At which strain along [001] under uniaxial stress does the uniaxial stress of In3Ru (P4_2/mnm) come to 1.8 GPa, within 0.2 GPa? We settle this by calculations with PET-OMAD-S in UPET 0.3.1. Calculations are available only at the following settings: -3, -1.5, +1.5 and +3 %.

A first calculation at −3 % yields −2.3 GPa. With the result too low, we can rely on a simple physical fact: more stretching needs more tensile stress. The setting that this suggests next is +1.5 %, and it gives 1.1 GPa. From a linear estimate based on the last two runs, the target should be reached near +2.4 %. The closest setting we can use is +3 %, and it yields 2.3 GPa. No available setting reaches the target of 1.8 GPa within the tolerance. The neighbouring settings +1.5 % and +3 % give results on either side of the target, but both fall outside it. The closest is +3 %, with 2.3 GPa. A straight line between the two results would reach the target at about +2.4 %.